Using r2SCAN+D3(BJ) in GPAW, we calculate the minimum direct gap of 11 sheets that contain indium one after the other until one of them comes within 0.050 eV of 1.115 eV.

From earlier calculations, the mean nearest-neighbour distance of each candidate is already known. The values are listed below.

| candidate | form | mean nearest-neighbour distance (Å) |
|---|---|---|
| GaInTeSe | 2 layers | 2.63 |
| GaInSe2 | turned 180°, Se over a hollow | 2.55 |
| In2Se3 | single layer | 2.70 |
| In2SeS | parallel, S over Se | 2.58 |
| In2Te5 | 2 layers | 2.81 |
| GaInS2 | single layer | 2.43 |
| Ga2In2Se3S | single layer | 2.51 |
| GaIn5Se6 | single layer | 2.59 |
| InTe | 3 layers | 2.81 |
| Ga5InTe6 | 2 layers | 2.57 |
| GaInTe2 | 3 layers | 2.68 |

In sheets that contain indium, as earlier results show, the minimum direct gap mostly decreases as the mean nearest-neighbour distance becomes larger. This served as our guide in the search.

The first candidate is GaInTeSe, and its minimum direct gap comes out as 1.523 eV. Since the value is too high, the next choice is In2Se3, with a larger mean nearest-neighbour distance of 2.70 Å. Its result is 1.011 eV. A linear estimate from the last two results gives a mean nearest-neighbour distance of about 2.69 Å. The closest remaining candidate is GaInTe2, at 2.68 Å. It gives 1.097 eV. That matches the target of 1.115 eV, and the search stops after three runs.